Question: which of 12 crystals of space group I-4m2 has a bulk modulus of 264.95 GPa, within 6.00 GPa? The bulk modulus is calculated for one candidate at a time with PBE in VASP. Mean nearest-neighbour distance of each candidate, from earlier calculations:

| candidate | mean nearest-neighbour distance (Å) |
|---|---|
| Zn5Te3Se2 | 2.5781 |
| AlIn2SbAs2 | 2.6351 |
| B3PN2 | 1.6793 |
| Cd5Te2S3 | 2.6674 |
| Na2LaLuO4 | 2.3024 |
| Ga2TlP3 | 2.4363 |
| Al2GaAs2P | 2.4400 |
| HfPtRuSi2 | 2.4756 |
| PdPtSi | 2.4827 |
| Ca2CrWO8 | 1.8412 |
| In5Sb4As | 2.8245 |
| TiWO4 | 1.9703 |

Earlier results for crystals of space group I-4m2 show that a larger mean nearest-neighbour distance mostly goes with a lower bulk modulus. This guides the choice of the next candidate. Starting with In5Sb4As, the bulk modulus comes out as 38.49 GPa. A smaller mean nearest-neighbour distance should raise the result. Candidate Ca2CrWO8 (1.8412 Å) gives 69.93 GPa. Being below the target, this result points to a crystal with a smaller mean nearest-neighbour distance. B3PN2, whose mean nearest-neighbour distance is 1.6793 Å, gives 263.31 GPa. The target was 264.95 GPa, and this crystal meets it. Search stopped after three runs.